At which biaxial strain in the (11-20) plane the in-plane stress of Zr2Nb3C2N3 (R3m) reaches -4.4 GPa, within 0.9 GPa, is determined below by a series of PET-OMat-S calculations in UPET 0.3.1. The available runs are restricted to the settings -2, -1, +1 and +2 %.

The first run, at +1 %, gives 4.5 GPa. As the current value is too high and more stretching needs more tensile stress, the search moves to -2 %. The result there is -10.0 GPa. Drawing a straight line through the two most recent results gives about -0.8 % for the target. The run at -1 %, the nearest available setting, gives -4.8 GPa. With this result the target of -4.4 GPa is met within the tolerance, and the search ends.